Goal: a longitudinal speed of sound of 5.74 km/s, to within 0.05 km/s. The candidates are 9 crystals with the zinc-blende structure. MACE-MPA-0+D3(BJ) calculations in MACE 0.3.16 are run for one at a time. We start from earlier calculations. They give the following volume per atom for the candidates.

```
candidate	volume per atom (Å³)
ZnO	12.16
AlP	20.13
GaP	20.22
MgSe	26.09
BSb	18.26
AlSb	28.93
InP	25.97
SnC	15.75
GaSb	28.72
```

Earlier results for crystals with the zinc-blende structure show a trend. Those with a larger volume per atom mostly have a lower longitudinal speed of sound. This guides the choice.

We start with GaSb. The result is 3.99 km/s. This falls short. A smaller volume per atom should help, so GaP is tried. Its volume per atom is 20.22 Å³, its result 5.72 km/s. Close enough. This is the crystal with a result near 5.74 km/s, and no more candidates are needed.